This record asks which of 10 crystals of space group C2/m has a mean nearest-neighbour distance of 1.96 Å, to within 0.03 Å. The mean nearest-neighbour distance is calculated for one candidate at a time with r2SCAN in VASP 6.6.1. The mean atomic mass of each candidate is already known and is listed below.

```
candidate   mean atomic mass (u)
CaZrPd4P4                     68
Ge6TeSe5                      80
Y2Al3InN6                     38
Sn6Te2SeS3                    95
Mg2GeSn2O8                    37
Ca4RhIrO8                     42
ZrTi3N4                       36
WCO                           71
In4TeS3                       85
MgZn3W4N8                     67
```

Earlier results for crystals of space group C2/m show that those with a higher mean atomic mass mostly have a larger mean nearest-neighbour distance, and this guided the choice of candidates. The search begins with Sn6Te2SeS3, whose mean nearest-neighbour distance comes out at 2.86 Å. The value is above the target, so Mg2GeSn2O8 is chosen for its lower mean atomic mass of 37 u. Its result is 1.94 Å. That matches 1.96 Å closely enough, so the search stops after two runs.